## Finding the biaxial strain in the (001) plane that gives PbZrO3 (Amm2) a wanted in-plane stress

Using PET-MAD-S 1.6 in UPET, the in-plane stress of PbZrO3 (Amm2) is calculated at several values of the biaxial strain in the (001) plane until it comes to 3.307 GPa, within 0.700 GPa. The calculations are limited to -2.4, -1.2, +1.2 and +2.4 %, and no other settings are possible.

Run 1 is at −1.2 %. It gives −3.375 GPa. The value so far is too low. Since more stretching needs more tensile stress, the next setting should lie on the side that corrects this, so the next run uses +1.2 %. It gives 3.166 GPa. With 3.166 GPa at +1.2 %, the target is met. In total two runs were made.